### Searching among crystals that contain selenium for a chosen minimum direct gap

Which of 14 crystals that contain selenium has a minimum direct gap of 1.494 eV, within 0.050 eV? We answer this by calculating candidates one by one with r2SCAN in GPAW. The crystal structures had been relaxed beforehand with PBE+D3(BJ).

We already know the mean atomic mass of every candidate, as the table below shows.

```
candidate,mean atomic mass (u)
W3MoSeS7 (P3m1),79.24
Al2Se2BrCl (Pmm2),54.54
Ga2SeS (P3m1),62.62
Ga4In4Se7S (P3m1),82.69
HfSeS (C2/m),96.51
Sn5SeS9 (P3m1),64.07
SiSe2 (Ibam),62.01
W3MoSe4S4 (P-6m2),90.97
PtSnSe2S2 (P3m1),89.31
PtSn2Se2S4 (P3m1),79.85
W2Mo2SeS7 (P3m1),71.91
Ga4TeSeS2 (P3m1),68.70
Ga4Se3S (P3m1),68.48
MoSe2 (P6_3/mmc),84.63
```

Earlier results for crystals that contain selenium show that those with a higher mean atomic mass mostly have a smaller minimum direct gap. This guides the choice of the next candidate.

1. Starting with Ga4In4Se7S, we obtain 0.888 eV.
2. The value lies below the target, so the next candidate should have a lower mean atomic mass. We choose Ga4Se3S (68.48 u) and obtain 1.450 eV.

It matches the target of 1.494 eV, and the search stops with this crystal.